The aim is the biaxial strain in its plane at which NbWSe2S2 (single layer) has a mean nearest-neighbour distance of 2.455 Å, within 0.001 Å. Runs with GFN1-xTB in tblite 0.8.0 are used to find it. Runs are available only at 0, +1.5, +3 and +4.5 %.

The search starts at 0 %, which gives 2.440 Å. It is known that stretching a crystal usually moves its atoms apart. The value so far being too low, +3 % was chosen next and gave 2.455 Å. This lies within the tolerance of the target, so the search ends.